# Finding a crystal with a wanted band gap among crystals of three elements

Among 12 crystals of three elements, which reaches a band gap of 5.3 eV to within 0.1 eV? Calculations with GPAW 26.7.0 at the HSE06@PBE level, one crystal at a time, decide it. Prior to these runs, each structure was relaxed with LDA. Known values of the mean atomic mass for the candidates:

| candidate | structure | mean atomic mass (u) |
|---|---|---|
| HfGeO3 | cubic perovskite | 59.8 |
| Si2SnO6 | C222 | 30.1 |
| Ba3W2O9 | R-3c | 66.0 |
| NaBiS2 | I4_1/amd | 74.0 |
| NaNbO3 | cubic perovskite | 32.8 |
| ZnIn2S4 | spinel | 60.5 |
| Al2CdS4 | spinel | 42.1 |
| Zn3CdS4 | P-43m | 54.6 |
| SrCaS2 | R-3m | 48.0 |
| LuNbO4 | P-4m2 | 55.3 |
| MgZnSe2 | R3m | 61.9 |
| ZnCdSe2 | R3m | 83.9 |

The choice is guided by earlier results for crystals of three elements: where the mean atomic mass is higher, the band gap is mostly smaller.

We start with LuNbO4, which gives 3.9 eV.

Below the target, hence Al2CdS4 next, whose mean atomic mass of 42.1 u is lower. Result: 3.5 eV.

With Al2CdS4, the value went the wrong way, which shows that the mean atomic mass is not the only factor. We go on. Since the value is too low, we pick Si2SnO6 with its lower mean atomic mass (30.1 u) and obtain 5.3 eV.

The target, 5.3 eV, is met within tolerance, so the search ends with this crystal after three runs.